For AlGaIn2S6 (P-6m2), we search for the pressure that gives a minimum direct gap of 0.31 eV within 0.01 eV, using PBE in GPAW. Runs exist only at the following settings: 0, 0.5, 1 and 1.5 GPa.

Starting at 0 GPa, the calculation gives 0.19 eV. A value that is too low at the outermost setting leaves only one direction open. The search therefore tries 1 GPa next and obtains 0.27 eV. From a linear estimate through the last two points, the target lies near 1.50 GPa. We take 1.5 GPa, the nearest setting, and get 0.31 eV. That matches the target of 0.31 eV within the tolerance, and the search ends after three runs.

The table below gives each run in the sequence in which it took place.

| pressure (GPa) | minimum direct gap (eV) |
|---|---|
| 0 | 0.19 |
| 1 | 0.27 |
| 1.5 | 0.31 |